# Finding the pressure that gives BaSc2TiO6 (R32) the wanted lattice parameter c

At which pressure does the lattice parameter c of BaSc2TiO6 (R32) reach 14.3294 Å, within 0.0300 Å? We answered this with calculations using PBE in Quantum ESPRESSO. The available runs are restricted to 0, 2.5, 5 and 10 GPa, and intermediate settings were not computed.

The search began at 0 GPa, where the value is 14.6698 Å. So far the result is too high. Because pressure usually shortens the lattice parameters, the search continued with 5 GPa and obtained 14.3216 Å.

This lies within the tolerance around the target of 14.3294 Å, so the search ends after two runs. Between the runs, an interpolation places the exact value of 14.3294 Å at roughly 4.89 GPa.